The question considered here is which pressure gives Hf3TiO8 (P2/m) a band gap of 2.37 eV, to within 0.01 eV. It is answered with WC calculations carried out in FLEUR MaX-R8.1. The geometries were not optimised in this step, having previously been relaxed with r2SCAN. The set of settings at which calculations were possible is limited to 0, 1.5, 3 and 6 GPa.

At 0 GPa, the initial run yields 2.34 eV. A value that is too low at an extreme setting leaves only one direction open. Accordingly, 3 GPa was examined next, and it gave 2.39 eV. Drawing a straight line through the two most recent results suggests about 1.8 GPa. The run is therefore made at 1.5 GPa, the nearest available setting, and yields 2.37 eV. With this result inside the tolerance, the search is complete after three runs.